**Locating the pressure at which Al3InN4 (P-43m) attains a given band gap**

At which pressure does the band gap of Al3InN4 (P-43m) come to 2.47 eV, to within 0.01 eV? This question is addressed through PBE calculations carried out in GPAW 26.7.0. It should be noted that results can be obtained only at 0, 1.5, 3 and 4.5 GPa.

The initial run was made at 0 GPa and produced 2.37 eV. The starting setting was the most extreme one available. Its value fell short of the target. Settings on the far side do not exist, so the search moved the other way. With 1.5 GPa, the value is 2.42 eV.

On a straight-line estimate through the last two results, the target lies at about 3.0 GPa. The next run was therefore made at 3 GPa, the nearest possible setting, and gave 2.47 eV. The run at 3 GPa, with 2.47 eV, satisfies the target of 2.47 eV. In total, three runs were made.

All of the runs discussed in this section are collected below in chronological order.

```
pressure (GPa)  band gap (eV)
0                        2.37
1.5                      2.42
3                        2.47
```